# How the biaxial strain in the (0001) plane sets the density of LiNbO3 (R-3c)

At which biaxial strain in the (0001) plane does the density of LiNbO3 (R-3c) reach 4.849 g/cm³, within 0.020 g/cm³? We answer this with LDA calculations in VASP 6.6.1. Runs can be carried out at -3, -1.5, 0, +1.5 and +3 % but not in between or beyond these settings.

A first calculation at +1.5 % yields 4.680 g/cm³.

So far the value is too low. Since stretching a crystal usually lowers its density, the next run moves to the side that this points to, with 0 %, and gives 4.767 g/cm³.

From a linear estimate based on the last two runs, the target lies at about -1.4 %. Running at -1.5 %, the nearest available setting, yields 4.854 g/cm³.

That is within the tolerance, so the search stops here.

The runs discussed so far are gathered below, listed in the sequence in which they were done.

| strain (%) | density (g/cm³) |
|---|---|
| 1.5 | 4.680 |
| 0 | 4.767 |
| -1.5 | 4.854 |